### Finding the share of Pb replaced by Sn that gives LaPb3 (Cu3Au type) a chosen formation energy

At what share of Pb replaced by Sn does the formation energy of LaPb3 (Cu3Au type) reach −0.4464 eV/atom, within 0.0070 eV/atom? We answer this with calculations using PET-OMat-S in UPET. Only the following settings are available for runs: 0, 33.3, 66.7 and 100 %.

We begin at 66.7 % and obtain −0.5270 eV/atom. The first value lies below the target. To learn which way to move, we add a run at 0 %, giving −0.4433 eV/atom. The value falls within the tolerance, so no further runs are needed. In all, the search took two runs. For the exact value of −0.4464 eV/atom, interpolation between the runs gives a setting of about 2.5 %.